## The volume per atom of crystals of space group Pbcn and the selection of a candidate

This section seeks, among 9 crystals of space group Pbcn, one whose volume per atom is 16.851 Å³ within 0.300 Å³. Each candidate is calculated in turn with PET-MAD-S 1.6+D3(BJ) in UPET. Already known for all candidates, the mean atomic mass is collected in the table below.

```
candidate,mean atomic mass (u)
Y2O3,45
CaNb2O6,36
La2O3,65
GeO2,35
Sc2O3,28
Al2O3,20
Ga2O3,37
Te2C,89
TiO2,27
```

Earlier results for crystals of space group Pbcn show that those with a higher mean atomic mass mostly have a larger volume per atom. This guides the choice among the candidates. First, TiO2 is calculated, giving a volume per atom of 10.131 Å³. With the value too low, Y2O3 follows, having a higher mean atomic mass of 45 u. It gives 13.996 Å³. From a straight line through the last two points, a mean atomic mass of about 58 u should meet the target. The nearest candidate left is La2O3, at 65 u, giving 16.966 Å³. This crystal is therefore the one that was sought.